Locating the biaxial strain in the (001) plane at which GeSn3 (C2/c) attains a required volume per atom

At which biaxial strain in the (001) plane does the volume per atom of GeSn3 (C2/c) come to 26.1 Å³ within 0.1 Å³? This was determined from a series of MACE-MPA-0 calculations performed with MACE 0.3.16. Runs are available at -3.6, -2.4, -1.2 and 0 % and at no other settings.

Starting at -1.2 %, we obtain 25.9 Å³. Because stretching a crystal usually gives it more volume, a result that is too low points towards 0 %. The calculation at that setting gives 26.1 Å³. This lies within the tolerance, and the search ends here.